Finding the biaxial strain in the (0001) plane that gives a target minimum direct gap for Ga4Se3S (P3m1)

Calculations with PBE+D3(BJ) in VASP were used to find the biaxial strain in the (0001) plane at which the minimum direct gap of Ga4Se3S (P3m1) is 0.718 eV, within 0.040 eV. There are no runs outside -2, -1, 0, +1 and +2 %, so intermediate settings cannot be checked.

The initial calculation at 0 % gives 0.922 eV. The value is above target. To find the direction, a second run at -2 % gives 1.389 eV. From a linear estimate the target lies at about +0.9 %, so next is +1 %, the closest available. It gives 0.707 eV. The target was 0.718 eV, and this result is within the tolerance, which ends the search.